This record covers a search among 13 crystals of three elements for a longitudinal speed of sound of 5.975 km/s within 0.100 km/s. The longitudinal speed of sound of each candidate was calculated individually, using MACE-MPA-0 in MACE 0.3.16.

For all candidates, the mean atomic mass was available beforehand, as listed below.

```
candidate,mean atomic mass (u)
NbCo4W (F-43m),85.41
ZrHfN2 (Fdd2),74.43
Al2BiAs (P-4m2),84.47
CaSiO3 (cubic perovskite),23.23
Hf2Ta3O10 (C2/m),70.65
Zr3VN4 (Cmmm),47.58
Cu3Sb2P4 (P-43m),62.01
InCoCu (P3m1),79.10
MnCdTe2 (R-3m),105.64
GeSn3O8 (C2/m),46.40
La4Zr3O12 (R-3),53.75
GaOs2P (P2_1),120.29
MgCuO2 (P3m1),29.96
```

The candidates were ordered using a trend found in earlier results for crystals of three elements: those with a higher mean atomic mass mostly had a lower longitudinal speed of sound. MnCdTe2 was calculated first. Its longitudinal speed of sound came out at 3.305 km/s. With the result too low, the search moved to a lower mean atomic mass: Cu3Sb2P4 (62.01 u), which gave 4.240 km/s. To bring the value up, a lower mean atomic mass was needed. MgCuO2, at 29.96 u, was calculated and returned 6.221 km/s. To bring the value down, a higher mean atomic mass was needed. GeSn3O8, at 46.40 u, was calculated and returned 6.844 km/s. With GeSn3O8, the value moved away from the target even though the mean atomic mass suggested otherwise. The search continued with this in mind. With the result too high, the search moved to a higher mean atomic mass: La4Zr3O12 (53.75 u), which gave 5.965 km/s. This crystal satisfied the criterion, and the search was closed.